The task is to find the biaxial strain in the (11-20) plane that brings the mean nearest-neighbour distance of TiCo6Ge6 (P6/mmm) to 2.444 Å within 0.004 Å. To this end, calculations were performed with PBE in CP2K 2026.2. Only the settings -2, -1, 0, +1 and +2 % are open to calculation in the present work.

The initial run was made at 0 % and produced 2.456 Å. It is established that stretching a crystal usually moves its atoms apart. Given that the value so far is too high, the next setting to examine is −2 %, and its result is 2.415 Å. On a straight-line estimate through the last two results, the target lies at about −0.6 %. The next run was therefore made at −1 %, the nearest possible setting, and gave 2.436 Å. Although the target of 2.444 Å lies between the results of the neighbouring settings −1 % and 0 %, neither result is within the tolerance, and the search concludes here. The closest is −1 %, with 2.436 Å. A linear estimate between the two results puts the target near −0.6 %.

All of the runs discussed in this section are collected below in chronological order.

| strain (%) | mean nearest-neighbour distance (Å) |
|---|---|
| 0 | 2.456 |
| −2 | 2.415 |
| −1 | 2.436 |